Search among crystals of space group P1 for a specified band gap

A band gap of 2.39 eV, to within 0.20 eV, is sought among 8 crystals of space group P1. One candidate at a time is calculated with PBE0@PBE in GPAW. The calculations were performed on structures previously relaxed at the PBE level. Known values of the mean atomic mass are given for all candidates in the following table.

```
candidate,mean atomic mass (u)
Mg2WMoH4O10,27.4
Mg3Si2Ge2SnN8,31.6
Zr3HfSe8,90.3
Si6GeSn,45.0
MgSi2Ge2Sn3N8,43.4
Al2GaInN4,36.8
Na7LiB4O10,16.9
Y2TaNbO8,48.3
```

The choice is guided by earlier results for crystals of space group P1, in which the band gap is mostly smaller where the mean atomic mass is higher.

The first candidate is Mg3Si2Ge2SnN8, and its band gap comes out as 3.35 eV. Since the result is too high, a higher mean atomic mass is required. The candidate MgSi2Ge2Sn3N8 (43.4 u) gives 2.29 eV. The search is ended here, since this crystal is the one sought. It was found after two runs.